### Finding the biaxial strain in the (001) plane at which CsF (rock salt) has a desired maximum zone-centre phonon frequency without LO shift

Using Quantum ESPRESSO 7.5 with PBEsol, we searched for the biaxial strain in the (001) plane that brought the maximum zone-centre phonon frequency without LO shift of CsF (rock salt) to 129.9 cm⁻¹, within a tolerance of 0.8 cm⁻¹. Only the settings 0, +0.75, +1.5 and +2.25 % were available for the calculations.

At +0.75 %, the initial run resulted in 120.5 cm⁻¹. With the value below the target and only one run available, the direction was unknown. A second run at 0 % gave 114.9 cm⁻¹.

Drawing a straight line through the last two points gave an estimate of about +2.01 %. The nearest available setting was +2.25 %, which gave 130.2 cm⁻¹. The target of 129.9 cm⁻¹ was thus met within the tolerance, and no further runs were made.